## Which of the crystals of four elements has the wanted shear modulus

We look for a shear modulus of 67.75 GPa, within 4.00 GPa, among 11 crystals of four elements. Each candidate gets its own PBEsol calculation in VASP. The formation energy of every candidate has been calculated before. These values appear in the table.

| candidate | structure | formation energy (eV/atom) |
|---|---|---|
| Mg3Zn3W2N8 | Pm | -0.6564 |
| NaLi2LaBi2 | P-3m1 | -0.7268 |
| SiGe2SnO8 | P2/m | -1.9710 |
| Nb4Co4SiGe3 | P-43m | -0.6140 |
| HgPb3Te3S | Pmm2 | -0.2883 |
| Cd3HgTeSe3 | P3m1 | -0.4291 |
| MgZnCdO3 | P-3m1 | -1.7252 |
| MgZn2Cd3S6 | C2 | -0.8030 |
| Al5Sb3AsP | Cm | -0.2345 |
| SrGe2PbO6 | Fm-3m | -1.9030 |
| CaYPS | P4/mmm | -1.8875 |

Earlier results for crystals of four elements show that a higher formation energy mostly goes with a lower shear modulus. This guides the choice among these candidates. MgZn2Cd3S6 is calculated first and gives 21.46 GPa. Too low. Next comes MgZnCdO3, whose formation energy is lower at -1.7252 eV/atom. Its result is 66.72 GPa. Its result lies within the tolerance of the target value, 67.75 GPa. This crystal is the one sought.